One of 10 sheets that contain selenium is to be identified whose electron affinity comes to 4.95 eV, within 0.03 eV. The candidates are calculated in turn with PBEsol in GPAW. The following table lists the candidates together with their band gap, taken from earlier calculations.

```json
[
  {"candidate": "Bi4Sb2Se9", "band gap (eV)": 0.609},
  {"candidate": "CdBiSe2Cl", "band gap (eV)": 0.760},
  {"candidate": "Pt4SnSe10", "band gap (eV)": 0.971},
  {"candidate": "SrBi2Se4", "band gap (eV)": 1.127},
  {"candidate": "Ga3Tl3Se4S2", "band gap (eV)": 1.181},
  {"candidate": "MnGeP2Se6", "band gap (eV)": 0.477},
  {"candidate": "Zr2HfSe6", "band gap (eV)": 0.343},
  {"candidate": "SrSbSe2Cl", "band gap (eV)": 0.290},
  {"candidate": "GeSn3TeSe4S3", "band gap (eV)": 0.308},
  {"candidate": "Hf4TeSe3S4", "band gap (eV)": 0.363}
]
```

In earlier results for sheets that contain selenium, the band gap and the electron affinity mostly move in opposite directions, a larger band gap corresponding to a smaller electron affinity. This trend directs the search.

1. The search begins with GeSn3TeSe4S3. Its electron affinity is 5.50 eV.
2. The value lies above the target. Choosing a larger band gap, the next candidate is Pt4SnSe10 at 0.971 eV, giving 4.45 eV.
3. A straight line through the last two results places the target at a band gap of about 0.655 eV. Of the remaining candidates, Bi4Sb2Se9 comes nearest (0.609 eV), and it gives 5.02 eV.
4. Since the value is too high, the search moves to a larger band gap and takes CdBiSe2Cl (0.760 eV), which yields 4.93 eV.

The crystal thus meets the target of 4.95 eV, and no further candidate is examined.